# Searching crystals of space group Pm-3m that contain sulfur for a given Debye temperature

The goal is to find, among 10 crystals of space group Pm-3m that contain sulfur, a crystal whose Debye temperature is 336.7 K to within 10.0 K. The Debye temperature was computed with PBE in VASP, candidate by candidate.

These are the mean nearest-neighbour distance values from earlier calculations, one per candidate:

| candidate | mean nearest-neighbour distance (Å) |
|---|---|
| Pb4TeS3 | 3.08 |
| Li8SeS3 | 2.49 |
| Rb8SeS3 | 3.41 |
| Li8Se3S | 2.54 |
| K8SeS3 | 3.25 |
| Cd4SeS3 | 2.78 |
| Na8SeS3 | 2.87 |
| Ca4S3O | 2.77 |
| Mg4Se3S | 2.72 |
| BaSr3S4 | 3.09 |

Earlier results for crystals of space group Pm-3m that contain sulfur show that a larger mean nearest-neighbour distance mostly goes with a lower Debye temperature, so that's a useful guide for picking the next candidate. First up: Li8Se3S, with a Debye temperature of 416.4 K. That's above the target. Next is Mg4Se3S, whose mean nearest-neighbour distance is larger at 2.72 Å, and it gives 412.7 K. That's too high, so next is a crystal with a larger mean nearest-neighbour distance: Na8SeS3, at 2.87 Å. It gives 331.0 K. This crystal fits 336.7 K, which means the search is over after three runs.